We look for a crystal with an effective hole mass of 2.44 mₑ, allowing 0.07 mₑ. There are 12 candidates, all crystals that contain titanium. The calculations use GLLB-SC in GPAW, one candidate at a time. The crystal structures were relaxed beforehand with a different method, PBEsol. Earlier calculations give the minimum direct gap of each candidate. The table lists them.

```
candidate,structure,minimum direct gap (eV)
TiZnCdSe4,I-4,2.08
TiGeO4,Pmn2_1,3.59
Ti4PdPt3Ge4,P-43m,1.24
Sr2TiPbO6,P4mm,2.76
TiO2,C2/m,5.20
TiO2,P2_1/c,4.27
TiSnS4,I-4,2.31
HfTi3O8,Immm,4.18
TiO2,I4_1/amd,4.56
ZrTiPb2O6,I4mm,4.31
Ti4PdPt3Sn4,P-43m,0.95
HfTiO4,Cmmm,4.37
```

Earlier results for crystals that contain titanium show that a larger minimum direct gap mostly goes with a larger effective hole mass. We use this to choose.

1. Start with Sr2TiPbO6. The result is 1.90 mₑ.
2. The result is below the target. We pick a crystal with a larger minimum direct gap. This is HfTi3O8, at 4.18 eV. It gives 2.44 mₑ.

The result meets 2.44 mₑ. This is the crystal we sought, found after two runs.